This section looks for one among 12 crystals of two elements with an elastic constant C11 of 425.5 GPa, within 10.0 GPa. Candidates are calculated one at a time with PBE in VASP.

The table below lists the mean nearest-neighbour distance of each candidate. These values come from earlier calculations.

| candidate | structure | mean nearest-neighbour distance (Å) |
|---|---|---|
| TaSi | I4_1md | 2.582 |
| YHg | CsCl type | 3.227 |
| PrP | rock salt | 2.929 |
| VB | rock salt | 2.142 |
| NbC | zinc blende | 2.094 |
| AlPt3 | Cu3Au type | 2.770 |
| GaN | rock salt | 2.137 |
| V2Ni | antifluorite | 2.419 |
| AlN | rock salt | 2.035 |
| CdF2 | fluorite | 2.378 |
| TaZn2 | cubic Laves | 2.657 |
| BaI2 | fluorite | 3.612 |

Earlier results for crystals of two elements show that those with a larger mean nearest-neighbour distance mostly have a lower elastic constant C11. This guides the choice. The search starts with GaN. It gives 313.1 GPa. The result is too low. The next candidate is AlN, with a smaller mean nearest-neighbour distance of 2.035 Å. It gives 422.6 GPa. This crystal fits. Two runs were made in all.